# Pressure as a control on the mean nearest-neighbour distance of Fe6TeSe5 (R32)

At which pressure does the mean nearest-neighbour distance of Fe6TeSe5 (R32) reach 2.4767 Å, within 0.0030 Å? We answer this with PBE calculations in Quantum ESPRESSO. Only the settings 0, 2, 4 and 8 GPa are available for runs.

We start at 8 GPa and obtain 2.4172 Å. So far the result is too low. We know that pressure usually brings the atoms closer together. This points to 4 GPa as the next setting, which gives 2.4465 Å. A straight line through the last two runs reaches the target at about −0.1 GPa. The nearest available setting is 0 GPa, which gives 2.4769 Å. This falls within the tolerance. The search is complete after three runs.